At which thickness of a film with (111) faces does the electron affinity of Rb2S (antifluorite) reach 0.80 eV, within 0.01 eV? We answer this with r2SCAN calculations in VASP. Only the settings 4.5, 9, 13.6 and 18.1 Å are available, so the search is limited to these values.

We start at 18.1 Å and get 0.76 eV.
The value from the first run, made at the extreme setting, is too low. With only one direction left, we take 13.6 Å next. The result is 0.77 eV.
Right direction, but still short. Going on to 9 Å gives 0.80 eV.
This is within the tolerance, so the search ends here.